## Tuning the work function of TaSnS4 (single layer) through the biaxial strain in its plane

This search looks for the biaxial strain in its plane at which the work function of TaSnS4 (single layer) equals 5.638 eV, with a tolerance of 0.010 eV. The calculations are done with PBE in Quantum ESPRESSO. Results can be obtained at 0, +1, +2 and +3 %, but not at intermediate settings.

A first calculation at 0 % yields 5.578 eV. A value too low at the extreme setting leaves settings on one side only. Of these, +2 % comes next. Its result is 5.709 eV. By a linear estimate from the two most recent runs, the target lies at about +0.9 %. At +1 %, the nearest available setting, the result is 5.642 eV. The search ends here, after three runs. The result is within the tolerance.